Among 9 crystals that contain lutetium, one with a maximum zone-centre phonon frequency without LO shift of 607.73 cm⁻¹, within 30.00 cm⁻¹, is sought. Calculations with PBE in the unnamed code are run one candidate at a time.

The volume per atom of every candidate is known from earlier calculations. We list them below.

| candidate | volume per atom (Å³) |
|---|---|
| LuYTa2O8 (C2) | 12.4 |
| LaLuAl2O6 (I-42m) | 10.7 |
| LuTaO4 (P2/c) | 12.7 |
| LuPO4 (I4_1/amd) | 11.8 |
| LuScSi2O7 (C2) | 12.3 |
| LuYO3 (R-3c) | 14.3 |
| GdLuIn2 (Heusler) | 26.5 |
| LuScTa2O8 (C2) | 11.7 |
| Lu2Ga8Cu (P4/mmm) | 18.3 |

We choose candidates using a trend in earlier results for crystals that contain lutetium. In these, the maximum zone-centre phonon frequency without LO shift is mostly lower when the volume per atom is larger. LuScTa2O8 is the first candidate. It gives 791.02 cm⁻¹. Since the value is too high, we move to a larger volume per atom. The candidate is LuYO3 (14.3 Å³), which gives 626.21 cm⁻¹. The value fits the target within the tolerance. The search ends after two runs.